The question for AlIn2AsP2 (P3m1) is this: at which pressure does its mean nearest-neighbour distance come to 2.424 Å, within 0.005 Å? Calculations with PBEsol in Quantum ESPRESSO will tell us. Here the choice is limited: a run can be performed at 0, 1.5, 3 and 6 GPa, and at no other setting.

We begin at 1.5 GPa, where the calculation yields 2.455 Å. To correct a value that is too high, we use the fact that pressure usually brings the atoms closer together. It points to 6 GPa as the next setting, for which we find 2.413 Å. The results at 1.5 GPa and 6 GPa bracket the target. We therefore run at 3 GPa, between the two, and obtain 2.440 Å. The neighbouring settings 3 GPa and 6 GPa give results on either side of the target of 2.424 Å, yet neither falls within the tolerance. The closer of the two is 6 GPa, with 2.413 Å, and a straight line between the two results would reach the target at about 4.8 GPa.